Target: an ionisation energy of 4.083 eV ± 0.005 eV for CaGaGeH (P3m1), by adjusting the thickness of a film with (11-20) faces. Calculations: PBE, GPAW. Runs are only possible at the settings 4.2, 6.2, 8.3 and 10.4 Å.

At 4.2 Å, the calculation gives 4.059 eV. 6.2 Å is tried next and gives 4.085 eV. It was the only direction left, because the first run used an extreme setting and its value was too low. That is close enough to the target of 4.083 eV, and no further runs are needed.